# Finding the pressure that gives TiMnO3 (R3c) a chosen mean nearest-neighbour distance

For TiMnO3 (R3c), we look for the pressure that gives a mean nearest-neighbour distance of 1.910 Å, to within 0.001 Å. Each run is an r2SCAN calculation in VASP. The choice is restricted to 0, 2, 4 and 8 GPa, since these are the only settings at which a run can be made.

At 0 GPa, the starting point, the result is 1.916 Å. So far the value is too high. Physics gives a clear hint here: pressure usually brings the atoms closer together. Following that hint, we move to 2 GPa and obtain 1.913 Å. Drawing a straight line through the last two results, we expect the target at roughly 4.0 GPa. We run at 4 GPa, the closest available setting, and obtain 1.910 Å. This result lies within the tolerance, which completes the search.